What share of Se replaced by S gives CsYHgSe3 (Cmcm) a lattice parameter a of 4.1895 Å, within 0.0070 Å? r2SCAN calculations in VASP 6.6.1 provide the answer. Calculations are available only at 0, 16.7, 50, 83.3 and 100 %.

A first run at 0 % yields 4.2728 Å. At the first setting, which lies at one end of those available, the value is too high. It follows that the next candidate is 16.7 %. This run gives 4.2607 Å. The last step went the right way but not far enough, so the next run is at 50 %. It gives 4.1905 Å. That lies close enough to the target of 4.1895 Å, and the search stops here.

All runs described above are collected here in order.

| share replaced (%) | a (Å) |
|---|---|
| 0 | 4.2728 |
| 16.7 | 4.2607 |
| 50 | 4.1905 |